**The biaxial strain in the (001) plane at which Ba2MnMoO6 (Fm-3m) attains a given volume per atom**

The biaxial strain in the (001) plane is sought at which Ba2MnMoO6 (Fm-3m) has a volume per atom of 13.636 Å³, within 0.040 Å³, using calculations with PBEsol in VASP 6.6.1. No settings other than 0, +1.5, +3 and +4.5 % were accessible to the calculations.

A first calculation at 0 % gives 12.908 Å³. It is known that stretching a crystal usually gives it more volume. As the current value is too low, the next run uses +1.5 % and gives 13.021 Å³. Since the last step fell short in the right direction, the next run goes on to +3 % and gives 13.351 Å³. Drawn through the last two runs, a straight line meets the target at about +4.3 %. The next run is at +4.5 %, the nearest setting, and gives 13.649 Å³. This lies within the tolerance, and the search ends after four runs.

The following table gives all runs in the order of their execution.

```
strain (%)  volume per atom (Å³)
0                         12.908
1.5                       13.021
3                         13.351
4.5                       13.649
```